Screening films that contain cadmium by surface energy

Using PBE+D3 in SIESTA 5.4.2, I calculate the surface energy of one candidate at a time until one of 9 films that contain cadmium reaches 0.40 J/m², within 0.01 J/m².

For each candidate, the mean nearest-neighbour distance is known from earlier calculations and is given here.

```
candidate          crystal structure    film  mean nearest-neighbour distance (Å)
MgZn3CdSe5(11-20)                R3m   8.2 Å                                 2.48
CdHgSeS(11-20)                   R3m   8.5 Å                                 2.55
CdS(110)                 zinc blende   8.2 Å                                 2.51
CdHgTeS(11-20)                   R3m   6.6 Å                                 2.61
CdO(110)                 zinc blende  10.9 Å                                 2.18
Cd2PI(11-20)                     R3m   8.7 Å                                 2.60
CdSO4(100)                    Pmn2_1   9.9 Å                                 1.64
Cd4SeS3(010)                      Cm   4.2 Å                                 2.51
ZnCdTeSe(11-20)                  R3m   8.6 Å                                 2.56
```

Earlier results on films that contain cadmium link a larger mean nearest-neighbour distance to a lower surface energy in most cases, and I rely on that when picking candidates. For CdO(110), the first crystal I calculate, the result is 1.10 J/m². The result lies above the target. Next I take Cd2PI(11-20), with a larger mean nearest-neighbour distance of 2.60 Å, and obtain 0.39 J/m². That matches the target of 0.40 J/m², and I stop after two runs.